**Tuning the volume per atom of NbC (rock salt) by biaxial strain in the (001) plane**

We ask at which biaxial strain in the (001) plane the volume per atom of NbC (rock salt) reaches 11.80 Å³, within 0.02 Å³. PBE calculations in CP2K 2026.2 answer this. Calculations are available only at 0, +0.75, +1.5 and +2.25 %.

The search begins at 0 %, with a result of 11.38 Å³. The value so far is too low. Since stretching a crystal usually gives it more volume, the next run uses +1.5 %. It gives 11.66 Å³.

The last two runs suggest, by a straight line, about +2.25 %. The closest setting we can use is +2.25 %. It yields 11.80 Å³. The result lies within the tolerance. The search ends after three runs.

The runs are summarized below in the order performed.

```json
[
  {"strain (%)": 0, "volume per atom (Å³)": 11.38},
  {"strain (%)": 1.5, "volume per atom (Å³)": 11.66},
  {"strain (%)": 2.25, "volume per atom (Å³)": 11.80}
]
```